The task: find, among 10 crystals of space group I-4m2, a crystal whose bulk modulus comes within 0.9 GPa of 58.8 GPa. Quantum ESPRESSO 7.5 computes one candidate after the other with PBEsol. Earlier work has calculated the formation energy for all candidates. The table lists them.

\begin{tabular}{lr}
\hline
candidate & formation energy (eV/atom) \\
\hline
AlIn2N3 & -0.46 \\
Al2Ga2InP5 & -0.42 \\
AlIn2AsP2 & -0.30 \\
AlIn2P3 & -0.32 \\
AlGa2As2P & -0.38 \\
MgZn2Se2S & -0.87 \\
AlIn2SbP2 & -0.21 \\
Zn5TeSe2S2 & -0.64 \\
KNaPdH4 & -0.28 \\
AlIn2As3 & -0.26 \\
\hline
\end{tabular}

For crystals of space group I-4m2, earlier results link the two properties in opposite directions: where the formation energy is higher, the bulk modulus is mostly lower. That pattern steers the search.

KNaPdH4 goes first, with a bulk modulus of 18.9 GPa. Too low. We turn to AlIn2N3, whose formation energy is lower at -0.46 eV/atom, and obtain 155.8 GPa. The last two results, joined by a straight line, suggest a formation energy of about -0.33 eV/atom. Among those left, AlIn2P3 (-0.32 eV/atom) fits best. Its result is 72.6 GPa. A linear estimate from the last two results points to a formation energy near -0.30 eV/atom. The closest candidate left is AlIn2AsP2, at -0.30 eV/atom, which yields 68.9 GPa. The search rule and the data collected over four runs agree on where to look: a formation energy between -0.30 eV/atom and -0.28 eV/atom. The list of untried candidates, however, holds nothing in that interval, and the search ends there. Of all the crystals tested, AlIn2AsP2 comes closest, with 68.9 GPa.